The task is to pick out, from 12 crystals of three elements, one with a formation energy of −1.257 eV/atom within 0.070 eV/atom. The candidates are calculated singly with MACE-MPA-0+D3(BJ) in MACE 0.3.16.

Here is the mean atomic mass of each candidate, which we already know:

| candidate | structure | mean atomic mass (u) |
|---|---|---|
| SrSnO3 | cubic perovskite | 50.9 |
| WMoS4 | Cm | 68.0 |
| ZnGa2S4 | R3m | 47.6 |
| Hf2TeSe3 | P2_1/m | 120.2 |
| GaAlSb2 | Cm | 85.1 |
| MgSnO3 | P4mm | 38.2 |
| CaSn3Se4 | Pm-3m | 89.0 |
| Ba3SrO8 | Immm | 52.3 |
| Li3NO4 | Pnma | 12.4 |
| TiZnO3 | R3c | 32.2 |
| AlHO2 | Pnma | 15.0 |
| Ca3H2I4 | I4/mmm | 70.0 |

Earlier results for crystals of three elements show that those with a higher mean atomic mass mostly have a higher formation energy. We use this to guide the choice.

The first candidate is GaAlSb2, and it gives −0.103 eV/atom. The value is too high, so we went for MgSnO3, which has a lower mean atomic mass of 38.2 u. It gives −1.952 eV/atom. Drawing a straight line through the two latest results, the target should sit at a mean atomic mass of roughly 55.8 u. Among those left, Ba3SrO8 is nearest at 52.3 u. Its result is −2.136 eV/atom. With Ba3SrO8, the value went the wrong way. So the mean atomic mass is only part of the picture, and we continue. To bring the value up to the target, we chose a crystal with a higher mean atomic mass, namely Ca3H2I4 at 70.0 u. The result is −1.291 eV/atom. This meets the target: Ca3H2I4 comes out at −1.291 eV/atom, after four runs.